Finding the biaxial strain in the (0001) plane at which the strain normal to the plane of Sn3TeSe5 (R3) is 0.63 %, within 0.20 %, took several r2SCAN+rVV10 calculations in the unnamed plane-wave code, which I describe below. I should add that I can only run the calculations at -1.5, -0.75, +0.75 and +1.5 % and at nothing in between.

The first run, at +0.75 %, gave -0.78 %.

The value so far was too low, and since a crystal that is stretched in a plane usually gets thinner across it, the next setting had to lie on the side that corrects this. I chose -0.75 %, which gave 0.71 %.

This run, at -0.75 %, gave 0.71 %, which is close enough to 0.63 %, and so two runs were enough.

Exactly 0.63 % would lie at about -0.669 %, going by an interpolation between the runs.